Among 16 films that contain zirconium, one is sought whose ionisation energy equals 6.074 eV within 0.100 eV. The candidates are calculated one after the other with PBEsol in GPAW 26.7.0. Earlier calculations provide the band gap for every candidate, as shown below.

```
candidate,crystal structure,film,band gap (eV)
ZrO2(010),Pnma,8.0 Å,4.6
ZrHfO4(100),Pmmn,5.4 Å,2.5
ZrHf2O6(010),–,"8 Å, Zr at the surface",2.0
ZrHgS3(11-20),R-3c,6.6 Å,0.7
ZrCoBi(110),half-Heusler,8.7 Å,0.2
ZrHfS4(010),P2_1/c,12.5 Å,0.9
ZrTiO4(010),P2_1/m,3.8 Å,4.1
Zr5S2O8(101),–,"15 Å, S at the surface",2.1
Zr3Sn2O10(100),–,"9 Å, Sn at the surface",0.5
ZrZnO3(11-20),R3c,5.3 Å,2.9
ZrSiGe2O8(010),Cmmm,9.6 Å,1.7
ZrSiC2(11-20),R3m,6.6 Å,0.7
ZrGeSO3(001),–,"10 Å, S at the surface",1.1
Ba2ZrS4(100),I4/mmm,7.4 Å,0.9
BaCaZr2O6(100),Imm2,8.8 Å,3.5
ZrTiS4(010),P2_1/m,3.7 Å,1.4
```

Since earlier results for films that contain zirconium show that a larger band gap mostly accompanies a higher ionisation energy, this relation serves as a guide in choosing among the candidates. The first crystal calculated is ZrSiGe2O8(010), with a result of 6.923 eV. The value is too high. Taking ZrHfS4(010) next, whose band gap is 0.9 eV and thus smaller, gives 6.421 eV. The last two results, joined by a straight line, point to a band gap of about 0.3 eV. The nearest candidate left is ZrCoBi(110) (0.2 eV), which gives 4.088 eV. Since the value is too low, a candidate with a larger band gap is chosen, namely ZrHgS3(11-20) (0.7 eV). The calculation gives 6.008 eV. This lies within the tolerance, and the crystal is accordingly the one sought.